### A target ionisation energy among films with (110) faces

Which of 10 films with (110) faces has an ionisation energy of 5.5 eV, within 0.1 eV, is settled here by calculating the candidates one after another with RPBE in PySCF. Prior to the calculations reported here, each structure was relaxed with PBEsol.

For each candidate, the band gap is already known from earlier calculations and is given in the following table.

| candidate | crystal structure | film | band gap (eV) |
|---|---|---|---|
| Zn2TeSe(110) | – | 8 Å, Te at the surface | 1.942 |
| In2SbP(110) | – | 8 Å, Sb at the surface | 0.604 |
| LiI(110) | rock salt | 8.4 Å | 3.820 |
| Cs3I2Br(110) | P4/mmm | 12.5 Å | 3.791 |
| CdSe(110) | zinc blende | 12.9 Å | 1.368 |
| InP(110) | – | 8 Å, P at the surface | 1.412 |
| ZnSe(110) | – | 8 Å, Se at the surface | 2.157 |
| LiAgCl2(110) | P4/mmm | 13.3 Å | 1.412 |
| EuS(110) | rock salt | 4.0 Å | 1.157 |
| AlSb(110) | zinc blende | 17.5 Å | 0.713 |

Among films with (110) faces, a larger band gap has mostly gone with a higher ionisation energy in earlier results, and the choice of candidates follows this.

First, In2SbP(110) is calculated, giving an ionisation energy of 4.1 eV.

Since the value is too low, a crystal with a larger band gap is chosen next. This is ZnSe(110), with 2.157 eV, and it gives 5.5 eV.

With this result inside the tolerance, the search among crystals ends after two runs.